At which biaxial strain in the (010) plane does the mean nearest-neighbour distance of Si4Ge11Sn (Pm) come to 2.4460 Å, within 0.0020 Å? This is determined with MACE-MPA-0 in MACE. No settings other than -1, 0, +1 and +2 % were considered in the runs.

The first calculation, at 0 %, results in 2.4369 Å. So far the value is too low. +1 % is tried next, since stretching a crystal usually moves its atoms apart. It gives 2.4465 Å. This result lies within the tolerance, so no further runs are made.